## Searching among crystals that contain bismuth for a prescribed formation energy

We search 9 crystals that contain bismuth for one with a formation energy of −2.289 eV/atom to within 0.060 eV/atom, computing each candidate in turn with PBE in the unnamed code. The table lists the volume per atom for every candidate, taken from previous calculations.

| candidate | volume per atom (Å³) |
|---|---|
| Na6BiAs (P4/mmm) | 25.796 |
| InAg9BiSb (P3m1) | 19.981 |
| In2Au6PdBi (P3m1) | 21.986 |
| TiAl2BiO6 (R32) | 10.383 |
| AlAg6Bi (Pmm2) | 19.266 |
| InAg9SnBi (P3m1) | 19.892 |
| InBi (R-3m) | 30.245 |
| AlFe2BiO6 (R3) | 11.273 |
| AgAuPdBi (R-3m) | 19.808 |

For crystals that contain bismuth, a higher formation energy has mostly been found together with a larger volume per atom, and the selection relies on this.

For InAg9BiSb, the first candidate, the formation energy comes out as 0.022 eV/atom. The value is too high. Next comes TiAl2BiO6, with a smaller volume per atom of 10.383 Å³, giving −2.283 eV/atom. The search concludes with this crystal, which matches the target.